Search among crystals of space group Immm by Debye temperature

This section searches 8 crystals of space group Immm for one with a Debye temperature of 548.5 K, within 6.0 K, calculating one candidate at a time with PET-OMat-S in UPET.

The mean atomic mass, already known, is listed for each candidate below.

```
candidate  mean atomic mass (u)
Hf3Ti2N5                   70.1
Ti2MoN3                    39.0
Zr2Ti3N5                   39.6
Ga4InN5                    46.4
GaIn2As2P                  80.0
VW2Si6                     65.2
Zr3Ti2N5                   43.9
Zr3HfO8                    48.3
```

For crystals of space group Immm, earlier results point to a trend: a higher mean atomic mass mostly comes with a lower Debye temperature. The choice of candidates follows it. The search begins with VW2Si6, which gives 598.1 K. This is too high, so a crystal with a higher mean atomic mass comes next: Hf3Ti2N5, whose mean atomic mass is 70.1 u. It gives 546.0 K. The target of 548.5 K is met within the tolerance by this crystal, and no further candidates are needed.